Let's find the biaxial strain in the (100) plane at which the mean nearest-neighbour distance of Na2NiO2 (Immm) hits 2.036 Å, within 0.001 Å. We use VASP 6.6.1 with r2SCAN for each run. The settings we can run are -1.5, -1, -0.5 and 0 %, and those are the only ones available to us.

We begin at 0 %, which gives 2.047 Å. The result is too high. It helps to recall that stretching a crystal usually moves its atoms apart. Following that, we try -0.5 %, which gives 2.045 Å. That step went the right way but not far enough, so we go on to -1 %. It gives 2.042 Å. The last step helped but didn't go far enough. At -1.5 %, further along, we get 2.037 Å. That is within the tolerance, and the search stops after four runs.